**Finding the pressure that gives GaAs (zinc blende) a target minimum direct gap**

Goal: a minimum direct gap of 1.346 eV for GaAs (zinc blende), within 0.020 eV, by varying the pressure. All runs use G0W0@PBE in VASP. Before these calculations, each structure was relaxed with PBEsol. Only the settings 0, 1, 2 and 3 GPa are available for runs.

The first run, at 0 GPa, gives 1.221 eV.

The first run was made at an end of the range, and its value falls short of the target. This leaves settings on one side only, and 1 GPa, run next, gives 1.338 eV.

This is within the tolerance, so the search ends.